For Al5Cu (P-3m1), we vary the strain along [0001] under uniaxial stress until the mean nearest-neighbour distance matches 2.707 Å to within 0.003 Å, calculated with optB86b-vdW in VASP 6.6.1. Calculations are available only at -4.5, -3, -1.5 and 0 %.

A first calculation at −3 % returns 2.699 Å. 0 % is chosen next because the value is too low and stretching a crystal usually moves its atoms apart. This run gives 2.715 Å. A linear estimate from the last two points places the target near −1.5 %. We run the closest setting, −1.5 %, and obtain 2.713 Å. The search ends without a matching setting. Adjacent settings −3 % and −1.5 % bracket the target of 2.707 Å, yet both miss the tolerance. The nearer result belongs to −1.5 % (2.713 Å), and interpolation gives an estimate of about −2.1 %.